Which of 9 crystals that contain niobium has a volume per atom of 14.0 Å³, within 0.4 Å³? The volume per atom is calculated for one candidate at a time, with PET-MAD-S 1.6 in UPET. The following table lists the candidates with their mean atomic mass, known beforehand.

```json
[
  {"candidate": "Nb2PtW", "structure": "Amm2", "mean atomic mass (u)": 141},
  {"candidate": "NbMoN2", "structure": "P-3m1", "mean atomic mass (u)": 54},
  {"candidate": "NbTe", "structure": "NiAs type", "mean atomic mass (u)": 110},
  {"candidate": "TaNbTe8", "structure": "P422", "mean atomic mass (u)": 129},
  {"candidate": "TaNbW2S8", "structure": "Cmm2", "mean atomic mass (u)": 75},
  {"candidate": "ZrNb3B8", "structure": "P6/mmm", "mean atomic mass (u)": 38},
  {"candidate": "ZrHf2Nb2N5", "structure": "I4mm", "mean atomic mass (u)": 70},
  {"candidate": "TiNbPtRu", "structure": "P4mm", "mean atomic mass (u)": 109},
  {"candidate": "Ta2NbW2C5", "structure": "R-3m", "mean atomic mass (u)": 88}
]
```

For crystals that contain niobium, earlier results link the mean atomic mass and the volume per atom. A higher mean atomic mass mostly means a larger volume per atom. The choice of candidates follows this rule. We start with NbTe, which gives 21.6 Å³. Since the value is too high, we move to a lower mean atomic mass. The candidate is ZrHf2Nb2N5 (70 u), which gives 11.4 Å³. The last two results, on a straight line, put the target near 80 u in mean atomic mass. The nearest remaining candidate, TaNbW2S8 (75 u), gives 19.4 Å³. The search is complete, and it found nothing. Following the search rule, the wanted crystal should have a mean atomic mass from 70 u to 75 u. Not one of the untried candidates lies in this span. Over three runs, the closest value was 11.4 Å³, for ZrHf2Nb2N5.